## Which of the crystals that contain lanthanum reaches the wanted density of states near the Fermi level

This section follows a search through 11 crystals that contain lanthanum for a density of states near the Fermi level of 0.65 states/eV per atom, with a tolerance of 0.02 states/eV per atom, where each candidate was calculated in turn with PBEsol in Quantum ESPRESSO. Each candidate's mean atomic mass, available before the search, appears in the table below.

```
candidate   structure  mean atomic mass (u)
LaAl2Ni          Cmmm                  62.9
La2TiFeO6      P4/mmm                  47.8
La2CrNiO6         R-3                  48.5
LaMn2Ag3       P6/mmm                  95.4
LaNi5          P6/mmm                  72.1
LaCoSb3          C2/m                 112.6
La2NiSnO6      P4/mmm                  55.1
LaGaHg          P-6m2                 136.4
LaMg3Si2       P6/mmm                  44.7
La2As          I4/mmm                 117.6
La2TiAlSe6      Fm-3m                  82.6
```

The choice of candidates was guided by a trend seen earlier for crystals that contain lanthanum: where the mean atomic mass is higher, the density of states near the Fermi level is mostly higher as well. Starting with La2TiFeO6, the calculation yields 0.39 states/eV per atom. Being too low, the result leads to La2TiAlSe6, a candidate with a higher mean atomic mass of 82.6 u. Its calculation gives 0.58 states/eV per atom. A straight line through the last two results puts the target at a mean atomic mass of about 95.4 u. Of the candidates left, LaMn2Ag3 comes nearest, at 95.4 u, and it gives 0.82 states/eV per atom. Taken together, the results so far and the rule guiding the search place the sought crystal at a mean atomic mass between 82.6 u and 95.4 u. None of the untried candidates falls in that interval, so the search ends here without a match. The nearest result was that of La2TiAlSe6, at 0.58 states/eV per atom.